Which of 8 crystals that contain gallium has an effective hole mass of 0.27 mₑ, within 0.02 mₑ? To answer this, the candidates are calculated one at a time with PBEsol in the unnamed code.

The table below lists the band gap of each candidate. These values come from earlier calculations.

| candidate | band gap (eV) |
|---|---|
| GaInAsP (P-4m2) | 0.381 |
| Al2Ga2InN5 (Imm2) | 1.485 |
| Al2Ga3InAsN5 (P3) | 1.315 |
| Al3Ga2InP6 (P31m) | 1.453 |
| YGa2BN4 (Cm) | 1.119 |
| GaCd2AgSe3S (Cm) | 0.463 |
| Ga6PN5 (P31m) | 1.302 |
| Al4Ga2Sb3As3 (Pm) | 0.386 |

Earlier work on crystals that contain gallium gives a rule. A larger band gap mostly means a larger effective hole mass. The search follows this rule. The first calculation is for Al4Ga2Sb3As3. Its effective hole mass is 0.13 mₑ. Since this is too low, GaCd2AgSe3S is chosen next. Its band gap, 0.463 eV, is larger. It gives 0.19 mₑ. This is too low. So the next candidate should have a larger band gap. It is YGa2BN4, with a band gap of 1.119 eV. It gives 1.41 mₑ. No crystal met the target. The search rule and the computed values together suggest a band gap of 0.463 eV to 1.119 eV. Every untried candidate lies outside this range. In total, three runs were made. The closest result was 0.19 mₑ, obtained for GaCd2AgSe3S.